### Th2BrN2Cl (P2_1/m): control of the minimum direct gap by variation of the biaxial strain in the (001) plane

Runs at different values of the biaxial strain in the (001) plane were performed with LDA in VASP in order to bring the minimum direct gap of Th2BrN2Cl (P2_1/m) to 2.517 eV, within 0.020 eV. The crystal structures were relaxed beforehand with r2SCAN. Only the settings -3, -1.5, 0, +1.5 and +3 % could be sampled in the runs.

The initial run is performed at 0 % and gives 2.636 eV. As the value is too high and one run gives no indication of the direction to take, the calculation is repeated at -3 %, yielding 2.417 eV. The straight line through the two latest values crosses the target at roughly -1.6 %. Accordingly, -1.5 % is chosen as the nearest available setting, and 2.530 eV is obtained. The result therefore agrees with the target of 2.517 eV within the tolerance, so no further runs were made. In total, three runs were required.